The search covers 10 crystals of space group P4/mmm, looking for a formation energy of -0.93 eV/atom within 0.08 eV/atom. I calculated the formation energy for one candidate at a time, with r2SCAN in GPAW. For each candidate, the mean atomic mass is already known, as listed below.

```
candidate   mean atomic mass (u)
In2TeSe                    109.1
BaPd2As2                   100.0
HfGeSO2                     63.0
Na2TiCrO6                   24.2
HfTiN2                      63.6
Cd4Te3Se                   113.9
Ta2CuRu                    131.6
Al4CoPtRh2                  71.0
Nb6PtRh                    106.9
SrHfTi2O6                   45.8
```

The choice is guided by earlier results for crystals of space group P4/mmm: in those, a higher mean atomic mass mostly came with a higher formation energy.

For the first run I took BaPd2As2, and the result is -0.84 eV/atom.

Too high, so the next choice is a crystal whose mean atomic mass is lower. That is HfTiN2, at 63.6 u, and it comes out at -1.88 eV/atom.

Since the value falls short, the next candidate is Al4CoPtRh2, whose mean atomic mass of 71.0 u is higher. The result is -0.94 eV/atom.

This is close enough to the target of -0.93 eV/atom, so the search ends here, after three runs.